Strain along [0001] under uniaxial stress as a route to a target mean nearest-neighbour distance in MnFeTe2 (P-3m1)

Calculations with PBE in GPAW are used to find at which strain along [0001] under uniaxial stress the mean nearest-neighbour distance of MnFeTe2 (P-3m1) comes to 2.6740 Å, within 0.0010 Å. Runs could be performed at -1, -0.5, 0, +0.5 and +1 % and at no other settings.

To begin with, a run at -0.5 % gives 2.6613 Å. Here the value was too low, and stretching a crystal usually moves its atoms apart. The next setting chosen on that basis was +0.5 %, giving 2.6718 Å.

Continuing in the same direction to +1 % gives 2.6742 Å, since the last step did not go far enough. The result falls within the tolerance, which concluded the search. For exactly 2.6740 Å, interpolation between the runs suggests about +0.958 %.